### Strain along [100] under uniaxial stress required for a target band gap in ScAlIn2N4 (Cm)

The question considered is which strain along [100] under uniaxial stress brings the band gap of ScAlIn2N4 (Cm) to 1.272 eV, with a tolerance of 0.007 eV. It is answered by PBE calculations in Quantum ESPRESSO 7.5. Results exist for the settings -2, -1, 0, +1 and +2 % only. Intermediate settings were not computed.

A first calculation at −2 % gives 1.308 eV.

A value that is too high at the outermost setting leaves only one direction open. This was the outcome of the first run, and the search continued with −1 %, which gave 1.274 eV.

This value lies within the tolerance of the target, and the search stops after two runs.